At which biaxial strain in the (010) plane does the band gap of SiGeSn2O8 (Cmmm) come to 4.027 eV, within 0.020 eV? This is answered with PBE0@PBE in GPAW. All structures had first been relaxed with PBEsol. The available runs are limited to -1.5, -1, -0.5 and 0 %.

At -0.5 %, the first run gives 4.161 eV.
The value is too high. The direction is not yet known. A second run at -1.5 % gives 4.450 eV.
A straight line through the last two runs reaches the target at about -0.04 %. The nearest setting available is 0 %. It gives 4.017 eV.
That is within the tolerance, so no further run is needed.